Calculations with PBEsol in VASP 6.6.1 locate the biaxial strain in the (001) plane that brings the in-plane stress of AlGa2As2P (Cm) to 1.337 GPa, within 0.300 GPa. Results are available solely for -2, -1, +1 and +2 %.

The first run, at +2 %, gives 2.631 GPa.

With the current value too high, the search moves to −1 %, because more stretching needs more tensile stress. This setting gives −1.432 GPa.

A linear estimate places the target at about +1.0 %. The run at the nearest setting, +1 %, yields 1.354 GPa.

This is within the tolerance of the target, and the search ends.